Runs with SevenNet-0 in SevenNet are used to find the pressure at which LaTiO3 (P-3m1) reaches a lattice parameter c of 11.2496 Å. A deviation of up to 0.0200 Å is accepted. Runs are possible only at 0, 2.5, 5 and 10 GPa.

At 0 GPa, the first run yields 11.3583 Å. The current value is too high. The next setting follows from physics, because pressure usually shortens the lattice parameters. We choose 5 GPa. It yields 11.1739 Å. By a linear estimate, the target lies at about 2.9 GPa. The next run is at 2.5 GPa, the nearest available setting. It yields 11.2624 Å. The result lies within the tolerance. No further runs are needed.